Tuning the formation energy of AlGa5N6 (P31m) by varying the share of Ga replaced by In

Using Quantum ESPRESSO 7.5 with PBEsol, we search for the share of Ga replaced by In at which the formation energy of AlGa5N6 (P31m) equals -0.364 eV/atom within 0.030 eV/atom. The runs are restricted to 0, 20, 60, 80 and 100 %, and no other settings can be used.

We start at 0 %, which gives -0.775 eV/atom. At the extreme setting the value is too low. With no setting further out to try, the search has to continue on the opposite side, and 60 % is the next candidate. Its result is -0.458 eV/atom. From a straight line through the two most recent points, the target lies near 78 %. At 80 %, the nearest available setting, the result is -0.362 eV/atom. As this falls within the tolerance, we stop the search, having made three runs in total.